Among 11 crystals that contain aluminium, we look for a longitudinal speed of sound of 5.727 km/s, within 0.100 km/s. Calculations with PET-OMat-S in UPET 0.3.1 test the candidates one after another. Below is the mean nearest-neighbour distance of each candidate, taken from earlier calculations.

| candidate | mean nearest-neighbour distance (Å) |
|---|---|
| Y3Sc4AlN8 (Pm) | 2.22 |
| Al5GaN6 (P-6m2) | 1.91 |
| Ti3Cr3Al2C4 (P3m1) | 2.16 |
| Al6Ni2PtRh3 (P4mm) | 2.56 |
| AlAgTe2 (P-4m2) | 2.71 |
| AlGa2In5As2N6 (Imm2) | 2.11 |
| Al4Pt3Rh (R3) | 2.57 |
| ThAl4Co (Cmcm) | 2.58 |
| Ti2Al5Co (P4/mmm) | 2.69 |
| AlGaInP3 (Imm2) | 2.42 |
| Al4GaSb2As3 (R3m) | 2.52 |

The choice is guided by earlier results. In crystals that contain aluminium, a larger mean nearest-neighbour distance mostly comes with a lower longitudinal speed of sound.

Candidate one is Y3Sc4AlN8. Its calculated longitudinal speed of sound is 8.050 km/s. The value is above the target. Next is ThAl4Co, with a larger mean nearest-neighbour distance of 2.58 Å. It gives 5.462 km/s. That is too low. So a crystal with a smaller mean nearest-neighbour distance comes next: Al4GaSb2As3, whose mean nearest-neighbour distance is 2.52 Å. It gives 4.921 km/s. The result for Al4GaSb2As3 moved away from the target. The rule of thumb failed here. Mean nearest-neighbour distance is not all that counts. The search goes on. We fell short, so next comes AlGaInP3, whose mean nearest-neighbour distance of 2.42 Å is smaller. Its result is 5.813 km/s. It meets the tolerance. This crystal is the answer, found after four runs.